**Searching among crystals that contain phosphorus for a given band gap**

Calculations with HSE06, carried out in PySCF 2.15.1 for one candidate after another, are used to find which of 9 crystals that contain phosphorus has a band gap of 1.8 eV within 0.1 eV. The crystal structures had been relaxed beforehand with r2SCAN. Each candidate's mean atomic mass is known beforehand and appears in the table below.

```
candidate        mean atomic mass (u)
In2AsP (Pmn2_1)                  83.9
Al2AsP (Pmn2_1)                  40.0
GaP (wurtzite)                   50.3
In4As3P (Amm2)                   89.4
Al2GaP3 (P3m1)                   36.1
Ga2AsP (Pmn2_1)                  61.3
Li3P (P6_3/mmc)                  12.9
Cd2Sn2As3P (C2)                  89.7
CsKSn2P2 (P3m1)                  78.6
```

In the search that follows, one guide is the trend seen earlier for crystals that contain phosphorus: where the mean atomic mass is higher, the band gap is mostly smaller.

The search starts with CsKSn2P2. Its band gap is 1.2 eV.

Being too low, the value points to a lower mean atomic mass. Accordingly, Ga2AsP (61.3 u) is calculated next, giving 1.8 eV.

This crystal is the one sought, and the search ends after two runs.